The task is to find the biaxial strain in the (001) plane at which the band gap of Sb2O3 (Pccn) reaches 2.173 eV, within 0.030 eV. We answer this with PBEsol calculations in Quantum ESPRESSO 7.5. In this workflow the setting can take the values 0, +1.5, +3 and +4.5 % and nothing in between.

We start at 0 % and obtain 1.856 eV. With the first result too low and the first setting already at the edge of the range, there is only one direction left to search. Running +3 % next gives 2.237 eV. Since the results at 0 % and +3 % bracket the target, we try +1.5 %, which lies between them, and get 2.073 eV. The target of 2.173 eV lies between the results for +1.5 % and +3 %, which are neighbouring settings, but neither result is within the tolerance. The closer of the two is +3 %, with 2.237 eV. A straight line between the two results reaches the target at about +2.4 %.